## The ionisation energy of films that contain selenium: picking a crystal that meets a target

Let us find, among 9 films that contain selenium, one whose ionisation energy is 5.625 eV within 0.050 eV. We calculate the candidates one by one with r2SCAN in the unnamed code. For each candidate, the mean nearest-neighbour distance is known from earlier calculations and is shown in the table.

| candidate | crystal structure | film | mean nearest-neighbour distance (Å) |
|---|---|---|---|
| Zn2CdSe3(10-10) | P6_3mc | 7.1 Å | 2.43 |
| Sr5TeSe4(100) | I4/m | 9.9 Å | 3.04 |
| Hg2SeS(11-20) | P3m1 | 4.2 Å | 2.49 |
| SnPbSe2(11-20) | R-3m | 8.7 Å | 2.78 |
| Zn2Cd3Se2S3(11-20) | R3m | 4.0 Å | 2.37 |
| Sc2GeTe3Se(010) | Imm2 | 14.5 Å | 2.71 |
| BaSe2(010) | C2/c | 4.8 Å | 2.65 |
| Zn2CdHg3Se3S3(10-10) | P31m | 18.5 Å | 2.43 |
| ZnCd2Se2S(100) | I-4m2 | 8.4 Å | 2.46 |

This trend holds for films that contain selenium in earlier results: a larger mean nearest-neighbour distance mostly comes with a lower ionisation energy. It helps us decide which candidate to try.

1. Our first calculation is for Sc2GeTe3Se(010), and it gives an ionisation energy of 4.635 eV.
2. Since the result is too low, Zn2Cd3Se2S3(11-20) comes next. Its mean nearest-neighbour distance of 2.37 Å is smaller. The calculation gives 6.177 eV.
3. From the last two results, a straight line points to a mean nearest-neighbour distance of about 2.49 Å. Among those left, Hg2SeS(11-20) is closest with 2.49 Å. The calculation gives 5.627 eV.

So this crystal is the one we were looking for.